The search seeks, among 10 crystals that contain germanium, one with a minimum direct gap of 0.7 eV to within 0.1 eV, calculating each candidate in turn with TASK in GPAW. The crystal structures were relaxed beforehand with rev-vdW-DF2.

The candidates, with their known mean atomic mass:

| candidate | structure | mean atomic mass (u) |
|---|---|---|
| ScGe2SbS5 | P3m1 | 52 |
| GeSnTeSe | Pm | 99 |
| GeBi2Sb2S7 | P3m1 | 80 |
| GeBi2Sb2Se7 | P3m1 | 107 |
| Ge2As2Te5 | P-3m1 | 104 |
| Ge2SeS | R-3m | 64 |
| Ge2Sn2TeSe3 | Pm | 93 |
| ZnGeO2 | Cmc2_1 | 43 |
| GeBi2Sb2Te7 | P3m1 | 136 |
| GeSnO2 | Cmc2_1 | 56 |

Earlier results for crystals that contain germanium show that those with a higher mean atomic mass mostly have a smaller minimum direct gap, which guides the choice of candidates.

The first candidate, Ge2Sn2TeSe3, gives a minimum direct gap of 1.2 eV. Too high, so the search turns to a higher mean atomic mass, choosing GeBi2Sb2Se7 (107 u), which gives 0.7 eV. This crystal meets the criterion, and the search concludes after two runs.